Tuning the density of GeSnSb2Te5 (Cm) by strain along [100] under uniaxial stress

At which strain along [100] under uniaxial stress does the density of GeSnSb2Te5 (Cm) reach 5.967 g/cm³, within 0.005 g/cm³? r2SCAN calculations in VASP answer this. The answer is limited to the computed settings, which are 0, +0.75, +1.5 and +2.25 %.

The search begins at 0 % with a result of 6.024 g/cm³. The last result is too high. As stretching a crystal usually lowers its density, the next candidate is +0.75 %, whose run gives 5.994 g/cm³. Drawing a straight line through the last two runs puts the target near +1.42 %. The closest available setting is +1.5 %, which gives 5.964 g/cm³. This satisfies the tolerance. No more settings are tried.